### Screening crystals of three elements for a target transverse speed of sound

The question is which of 17 crystals of three elements has a transverse speed of sound of 4.0 km/s, within 0.1 km/s. We calculate the transverse speed of sound with MACE-MPA-0 in MACE, one candidate at a time. We start from the volume per atom of each candidate, which earlier calculations provide:

| candidate | volume per atom (Å³) |
|---|---|
| NbRuSi (half-Heusler) | 17.74 |
| V2MnCo (P4/mmm) | 11.98 |
| NiPtSi (Pm) | 13.12 |
| TiSnO3 (cubic perovskite) | 12.27 |
| AlFeO3 (R3c) | 9.66 |
| Ti3Nb2Ru5 (P2/m) | 15.15 |
| ZrTaSi2 (Pmmm) | 16.84 |
| Co6WMo (P-6m2) | 11.57 |
| Pd4Se5S3 (R3) | 19.39 |
| CdCo6Ge6 (P6/mmm) | 13.43 |
| Co4Ni5Mo3 (P4/mmm) | 11.76 |
| SrCdO2 (P4/mmm) | 15.57 |
| Fe5Ni4Pt3 (Pm) | 12.78 |
| Ga12CoIr3 (Amm2) | 17.42 |
| TaNbN2 (Fdd2) | 10.82 |
| WMoN2 (Pmm2) | 9.86 |
| TaNbN2 (Pm) | 11.37 |

For crystals of three elements, previous results suggest that the volume per atom and the transverse speed of sound tend to move in opposite directions: a larger volume per atom mostly means a lower transverse speed of sound. The search makes use of this.

Our first calculation was for SrCdO2. Its transverse speed of sound is 3.0 km/s. Since the value is too low, we picked Co6WMo, which has a smaller volume per atom of 11.57 Å³. The result is 3.5 km/s. The result is below the target, which points to a crystal with a smaller volume per atom. Next is AlFeO3 (9.66 Å³), giving 4.4 km/s. A linear estimate from the two most recent results gives a volume per atom of about 10.51 Å³. The nearest remaining crystal is TaNbN2 (Fdd2), with 10.82 Å³, and it gives 3.9 km/s. That matches the target of 4.0 km/s within the tolerance, and the search ends after four runs.